Crystals of four elements: screening for a given minimum direct gap

Which of these 10 crystals of four elements has a minimum direct gap of 1.64 eV, within 0.09 eV? I calculated the minimum direct gap with revTPSS in VASP 6.6.1, one candidate at a time. I collected the mean nearest-neighbour distance of the candidates from earlier calculations in this table:

| candidate | structure | mean nearest-neighbour distance (Å) |
|---|---|---|
| CsSnI2Cl | Pmmm | 3.207 |
| BaSrBrN | R3m | 2.845 |
| SnPb4Te4Se | R3m | 3.174 |
| LiAgB2Te4 | I-4 | 2.401 |
| ZrHfSi2O8 | I-4 | 1.743 |
| Li2TaAsO6 | R-3 | 1.885 |
| Sc3BePS4 | P-43m | 2.295 |
| SrTiSeO2 | Pmm2 | 2.200 |
| Sr2TiSnO6 | P4/mmm | 2.142 |
| Zn2Hg2SnS5 | Imm2 | 2.444 |

Earlier results for crystals of four elements show that those with a larger mean nearest-neighbour distance mostly have a smaller minimum direct gap. I used this to guide the choice. For ZrHfSi2O8, the first one I calculated, the minimum direct gap is 4.59 eV. Above the target, so I went to a larger mean nearest-neighbour distance. BaSrBrN (2.845 Å) gives 1.58 eV. That is close enough to 1.64 eV, so the search ends with this crystal.